### Finding the share of Ti replaced by Sn at which BaSr2Ti3O9 (P-3m1) reaches a target lattice parameter c

Calculations with PBE in VASP 6.6.1 are used to find the share of Ti replaced by Sn at which the lattice parameter c of BaSr2Ti3O9 (P-3m1) equals 7.08 Å to within 0.01 Å. Only the settings 0, 33.3, 66.7 and 100 % were available for the runs.

The first run, at 0 %, gives 6.87 Å. Because the opening run already used the outermost setting and came out too low, the search could move in one direction only. The next run used 33.3 %, with the result 6.98 Å. From a straight line through the last two points, about 64 % should reach the target. Running at the nearest setting, 66.7 %, gives 7.08 Å. This is within the tolerance, so the search ends here.